# Finding the strain along [1-100] under uniaxial stress that gives MoN (P6_3mc) a chosen volume per atom

The question is which strain along [1-100] under uniaxial stress brings the volume per atom of MoN (P6_3mc) to 10.060 Å³, within 0.010 Å³. Runs with r2SCAN in VASP are used to find it. The search is restricted to -3, -2, -1 and 0 %, since runs are possible at these settings alone.

A first calculation is made at 0 %. It yields 10.089 Å³.
The value obtained so far was too high. It is known that stretching a crystal usually gives it more volume. The next run therefore used -2 %, on the side this points to. It gave 9.989 Å³.
The last two runs suggest, by a linear estimate, a setting of about -0.6 %. The closest available one is -1 %. It gives 10.041 Å³.
The target of 10.060 Å³ is not reached within the tolerance by any available setting. It lies between the results for -1 % and 0 %, which are neighbours in the range. The result for -1 % is nearer, at 10.041 Å³. A linear estimate puts the target at about -0.6 %.